We want a crystal with a density of 7.17 g/cm³, give or take 0.30 g/cm³, from a set of 12 crystals of four elements. Each candidate gets its own PBEsol calculation in VASP.

The mean atomic mass of every candidate is already known and listed below.

```
candidate            mean atomic mass (u)
PbSbClO2 (Cmcm)                     79.28
In2CuSnO6 (P-6m2)                   50.79
Sc3AlGa4As8 (Pm)                    65.01
Zn2AuIrGe2 (R3m)                   110.87
Ti3Ir3Si2Ge (P-62m)                 94.34
AlGa5Sb3P3 (R3)                     69.48
KNaLi2Te2 (Pmma)                    55.19
HfTaNbC3 (I4mm)                     81.40
ScVNi3N5 (Amm2)                     34.20
In2CuAu4Sn (Pmm2)                  149.97
TiTaAlRu (Pmmm)                     89.22
BaZrGa2O6 (P4/mmm)                  46.40
```

Among crystals of four elements, a higher mean atomic mass has mostly gone with a higher density in earlier results. That guides the choice here.

We start with TiTaAlRu and get 9.78 g/cm³.

The result is too high. We move to Sc3AlGa4As8, whose mean atomic mass is lower at 65.01 u, and get 4.36 g/cm³.

The linear estimate is a mean atomic mass of about 77.56 u. PbSbClO2, whose mean atomic mass is 79.28 u, comes nearest and gives 7.17 g/cm³.

This is the one. No further candidates are needed.